Calculations with r2SCAN+SOC in the unnamed plane-wave code are used to determine the thickness of a film with (110) faces at which VRu (CsCl type) has a mean nearest-neighbour distance of 2.4700 Å, within 0.0030 Å. Because the runs were restricted to 4.2, 8.4, 12.6 and 16.8 Å, intermediate settings are not considered here.

The search begins at 8.4 Å, where the result is 2.5108 Å.

The value is too high. Since one run alone does not indicate the direction, a second calculation follows at 4.2 Å, yielding 2.4714 Å. With this value inside the tolerance, no further runs are needed.